Candidates from a set of 10 crystals of space group P-43m are calculated in turn, with GFN1-xTB in tblite, until one has a minimum optical phonon frequency within 2.0 cm⁻¹ of 37.0 cm⁻¹.

The table lists the volume per atom of each candidate, taken from earlier calculations.

| candidate | volume per atom (Å³) |
|---|---|
| Si3Ge5 | 23.416 |
| NaAg3Cl4 | 26.834 |
| InB3N4 | 8.201 |
| Ga4As3P | 23.594 |
| Al4AsP3 | 21.426 |
| Al4SbP3 | 22.099 |
| LiAg3Cl4 | 24.625 |
| Ga3SbN4 | 13.575 |
| CuAg3Cl4 | 25.621 |
| In4AsN3 | 19.432 |

Among crystals of space group P-43m, a larger volume per atom has mostly gone with a lower minimum optical phonon frequency in earlier results. The choice of candidates follows this.

Ga4As3P is calculated first and gives a minimum optical phonon frequency of 67.2 cm⁻¹.

This is too high, so a crystal with a larger volume per atom is next: NaAg3Cl4, with 26.834 Å³. It gives 36.1 cm⁻¹.

The result matches the target of 37.0 cm⁻¹ within the tolerance. This crystal is the one looked for.